Which biaxial strain in the (0001) plane brings the strain normal to the plane of Li3P (P6_3/mmc) to -0.039 %, within 0.006 %? Calculations with PBEsol+D3, carried out in GPAW, settle this. The settings open to calculation are -2, -1, +1 and +2 %.

At +1 %, the calculation yields -0.023 %.

At this stage the value is too high. Because a crystal that is stretched in a plane usually gets thinner across it, the search moves to +2 %. The result is -0.037 %. This lies within the tolerance. The search ends here.